This section asks which strain along [010] under uniaxial stress gives GaIn3SbP3 (Pm) a transverse strain of -0.27 %, within 0.03 %. Each run is a PBEsol calculation in VASP. Runs are only possible at the following settings: -1, -0.5, +0.5 and +1 %.

A first calculation at -1 % yields 0.26 %.

So far the value is too high. Since a crystal that is stretched in one direction usually shrinks across it, the next run moves to the side that this points to, with +0.5 %, and gives -0.13 %.

A linear estimate from the last two results puts the target near +1.04 %. We therefore run at +1 %, the closest available setting, and obtain -0.26 %.

This meets the tolerance, and the search ends here, having taken three runs in total.